Task: among 8 crystals of space group P3m1, find one with a maximum zone-centre phonon frequency without LO shift of 704.83 cm⁻¹, within 20.00 cm⁻¹. Each candidate is calculated separately with PET-OMat-S in UPET 0.3.1. For each candidate, the volume per atom was obtained in earlier calculations. The values are collected here.

```
candidate,volume per atom (Å³)
Hg2PCl,30.03
AlCuPt2,14.51
MnMoH,9.61
Mg2Pb2SeS3,29.90
MgZn2HgS4,22.55
AlCoCu,12.39
ZrSi5C6,11.45
MnZn2CdO4,13.96
```

Earlier results for crystals of space group P3m1 show that those with a larger volume per atom mostly have a lower maximum zone-centre phonon frequency without LO shift, and this guides the choice.

First, AlCoCu is calculated, giving 316.88 cm⁻¹. Since the result is too low, we pick a crystal with a smaller volume per atom, namely MnMoH (9.61 Å³), and get 924.33 cm⁻¹. The last two results, joined by a straight line, point to a volume per atom of about 10.61 Å³. Of those left, ZrSi5C6 with 11.45 Å³ is nearest. It yields 880.20 cm⁻¹. Here the search comes to an end without finding a suitable crystal. Based on the results and on the rule used to choose candidates, a volume per atom between 11.45 Å³ and 12.39 Å³ would be needed, but none of the untried candidates has one. For reference, the closest result was for ZrSi5C6, at 880.20 cm⁻¹.